Which of the crystals that contain arsenic has the wanted Debye temperature

We look for a Debye temperature of 303.68 K, within 5.00 K, among 13 crystals that contain arsenic. The candidates are calculated one after the other with SevenNet-0, run in SevenNet. For every candidate, the mean nearest-neighbour distance is already known from earlier calculations. Here they are.

| candidate | structure | mean nearest-neighbour distance (Å) |
|---|---|---|
| Ga5As4P | Imm2 | 2.4468 |
| GaIn2As3 | P3m1 | 2.5856 |
| In2AsP | P-4m2 | 2.6043 |
| Al2Ga4As3P3 | P-4m2 | 2.4128 |
| GaInAs2 | I-42d | 2.5476 |
| GaIn4As4P | Imm2 | 2.5993 |
| AlIn2AsP2 | P3m1 | 2.4925 |
| CaAlAsO | P6_3mc | 2.0940 |
| GaAlAs2 | R3m | 2.4817 |
| In5AsP4 | Imm2 | 2.5800 |
| MgGeAs2 | I-42d | 2.5139 |
| Al3SbAs2 | I-4m2 | 2.5197 |
| Al2Ga5SbAs6 | R3m | 2.4898 |

We can make use of earlier results for crystals that contain arsenic. In those, the mean nearest-neighbour distance and the Debye temperature mostly move in opposite directions, so a larger mean nearest-neighbour distance points to a lower Debye temperature.

We start the search with In2AsP and obtain 230.68 K. That is too low, so next we pick a crystal with a smaller mean nearest-neighbour distance: Al2Ga4As3P3, at 2.4128 Å. It gives 331.64 K. Following the straight line through the last two results leads to a mean nearest-neighbour distance near 2.4658 Å. The best match left is GaAlAs2, at 2.4817 Å. Its value is 305.39 K. We are now within the tolerance, so this is the crystal the search was meant to find.